**Screening of crystals that contain barium with respect to formation energy**

For a set of 14 crystals that contain barium, a candidate with a formation energy of −3.262 eV/atom, within 0.100 eV/atom, was sought. The calculations were performed with SIESTA and PBE, one candidate at a time.

Earlier calculations provide the volume per atom for every candidate. These values are given below.

```
candidate	structure	volume per atom (Å³)
Ba4GeBr4	P-43m	46.951
Ba3CaP2O	P4/mmm	33.980
Ba2HfTiO6	Fm-3m	13.918
BaSnSO2	P4/mmm	18.762
BaLaMn2Sb4	I4mm	28.625
BaCu2PbO4	Amm2	16.084
BaLiLaHf3O9	P3m1	14.346
BaLaAu10	Pmmm	22.221
Ba2LaInCu2O7	Pmm2	15.414
BaSrBi3Sb3	P-4m2	32.203
Ba2ZrTiO6	Pmm2	14.278
Ba3Ta2O8	R-3m	18.057
BaCaW2S6	P4/mmm	21.733
Ba2FeNiF8	Cm	15.423
```

Among crystals that contain barium, a larger volume per atom has been found in earlier results to go mostly with a higher formation energy, and the selection was guided accordingly. The search was started with Ba3CaP2O, giving −1.363 eV/atom. The value being above the target, the next candidate was BaSnSO2, which has a smaller volume per atom (18.762 Å³). It gave −1.703 eV/atom. Since the value exceeded the target, Ba2HfTiO6, with a smaller volume per atom of 13.918 Å³, was calculated next, yielding −3.348 eV/atom. Agreement within the tolerance was thereby obtained, and the search among the crystals was ended after three runs.